Picking one of the crystals that contain antimony by its Young's modulus

We want to find, among 12 crystals that contain antimony, one whose Young's modulus is 76 GPa to within 2 GPa. Each candidate is calculated in turn with PBE in VASP. Below is the mean nearest-neighbour distance of every candidate as obtained in earlier calculations.

| candidate | structure | mean nearest-neighbour distance (Å) |
|---|---|---|
| NaHgSb | P6_3/mmc | 3.0600 |
| Al2In2SbAs2P | Pm | 2.5142 |
| Al2Ga2SbAs2P | Amm2 | 2.4637 |
| GaIn3Sb3P | Pmm2 | 2.7169 |
| Al3GaSb3As | R3m | 2.6127 |
| Al6Sb3As2P | P31m | 2.5031 |
| AlB3SbP3 | Amm2 | 2.0842 |
| Al2InSb3 | Imm2 | 2.7208 |
| KSbS2 | R-3m | 2.9042 |
| Al2In3Sb3As2 | Imm2 | 2.6856 |
| SrHfSb2Te2 | P4mm | 3.0810 |
| BaCd2Sb2 | P-3m1 | 3.0563 |

Since earlier results for crystals that contain antimony show that those with a larger mean nearest-neighbour distance mostly have a lower Young's modulus, we let the mean nearest-neighbour distance guide which candidate comes next.

The first candidate is Al2InSb3, and its Young's modulus comes out as 65 GPa.

Below target. A candidate with a smaller mean nearest-neighbour distance is taken: Al3GaSb3As, mean nearest-neighbour distance = 2.6127 Å, giving 76 GPa.

With this result the search is complete, as this crystal is the one we set out to find.